## Which biaxial strain in the (001) plane gives BiVO4 (P4/nbm) the right minimum direct gap

At which biaxial strain in the (001) plane does BiVO4 (P4/nbm) reach a minimum direct gap of 1.690 eV, within 0.008 eV? We answer that by running r2SCAN calculations in the unnamed plane-wave code. The structures themselves were relaxed beforehand with PBEsol. Keep in mind that the choices are -2, -1, 0, +1 and +2 %. We can't do a run at any other setting.

Starting at 0 %, we get 1.606 eV. The value is below the target, but one run doesn't tell us which way to move. At −1 % we get 1.568 eV.

A linear estimate based on the last two runs says about +2.2 %. The nearest setting we have is +2 %, giving 1.691 eV. That's within the tolerance of the target, so we can stop here.